For Si6SnC3 (Cm), the pressure is changed until the mean nearest-neighbour distance is 1.9165 Å, within 0.0020 Å. All runs are done with PET-MAD-S 1.6 in UPET. Only the values 0, 3, 6 and 9 GPa can be sampled in the calculations.

The starting point is 0 GPa. It gives 1.9269 Å. The last value was too high. It is known that pressure usually brings the atoms closer together. This points to 3 GPa as the next setting. The run gave 1.9154 Å. This is within the tolerance of the target. The search ends here. Between the runs, an interpolation puts the exact value of 1.9165 Å at about 2.71 GPa.